We have 11 crystals that contain niobium. We want one whose formation energy is −2.3059 eV/atom, give or take 0.1000 eV/atom. Candidates are calculated one by one with PBE in Quantum ESPRESSO 7.5.

We start from known values. Earlier calculations give the mean nearest-neighbour distance listed here for each candidate.

```
candidate	mean nearest-neighbour distance (Å)
ZrTiNb2O8 (P-42m)	1.9798
Nb6AuIr (Pm-3)	2.6369
LiNbMoO6 (R3)	1.8579
ZrNbO4 (P-4m2)	2.0588
Nb3Ga (Cu3Au type)	2.9040
NbV3O8 (Cmmm)	1.9518
NbMo4 (I4/mmm)	2.6571
NbCrC2 (P-6m2)	2.1199
Li2TaNbSe6 (R3)	2.5157
Hf3NbN4 (P4/mmm)	2.2240
NbCrN2 (P3m1)	1.9304
```

Earlier results for crystals that contain niobium show a pattern. Those with a larger mean nearest-neighbour distance mostly have a higher formation energy. This guides our choice.

1. The first candidate is NbCrN2. Its formation energy comes out at −0.5988 eV/atom.
2. This is above the target. Next comes LiNbMoO6, whose mean nearest-neighbour distance is smaller: 1.8579 Å. It gives −2.2532 eV/atom.

This is the crystal we were looking for.